Sought: one of 9 crystals of space group P2/c that contain oxygen with a maximum zone-centre phonon frequency without LO shift of 731 cm⁻¹, within 2 cm⁻¹. Candidates are calculated one at a time with PBEsol in the unnamed plane-wave code. The table gives the bulk modulus of every candidate from earlier calculations.

```
candidate,bulk modulus (GPa)
ScNbO4,174.86
NbTlO4,143.16
TaInO4,180.53
LaTaO4,147.29
YNbO4,160.90
NbBiO4,135.93
TaGaO4,212.17
ScTaO4,183.82
NbGaO4,204.51
```

Among crystals of space group P2/c that contain oxygen, those with a higher bulk modulus have mostly had a higher maximum zone-centre phonon frequency without LO shift in earlier results, and the search uses this.

The search starts with YNbO4, which gives 793 cm⁻¹. This is too high, so the next candidate has a lower bulk modulus: NbBiO4, with 135.93 GPa. It gives 730 cm⁻¹. That is close enough to the target, and this crystal is the one looked for.